## Screening crystals of space group I-4m2 for a target minimum optical phonon frequency

The question is which of 13 crystals of space group I-4m2 has a minimum optical phonon frequency of 70.8 cm⁻¹, to within 5.0 cm⁻¹. The minimum optical phonon frequency is calculated for one candidate at a time with r2SCAN in the unnamed code. For each candidate, the mean nearest-neighbour distance from previous calculations is listed below.

```
candidate	mean nearest-neighbour distance (Å)
HfSi2SnO8	1.7053
SrTaNiAs2	2.6658
SiGe4	2.4296
Zr2SiGeO8	1.7579
ZrGeO4	1.9232
GaIn2Bi3	2.8488
ZrZnAgC2	2.1218
Zn3Cd2SeS4	2.4171
CaCoNiSn2	2.6829
TiSi2C3	1.9177
CdHg4S5	2.5601
Li2YInO4	2.1960
AlCu2Pt	2.6278
```

As a guide: in earlier results for crystals of space group I-4m2, a larger mean nearest-neighbour distance usually came with a lower minimum optical phonon frequency. Starting with TiSi2C3: 225.2 cm⁻¹. As the result is above the target, the next candidate should have a larger mean nearest-neighbour distance. CaCoNiSn2, at 2.6829 Å, comes out at 57.0 cm⁻¹. On a straight line through the last two results, the target would lie at a mean nearest-neighbour distance of roughly 2.6201 Å. Among the remaining candidates AlCu2Pt comes closest, with 2.6278 Å. It gives 110.4 cm⁻¹. Too high. Moving to a larger mean nearest-neighbour distance, we try SrTaNiAs2 (2.6658 Å), which gives 68.4 cm⁻¹. That is the one. Four runs in all.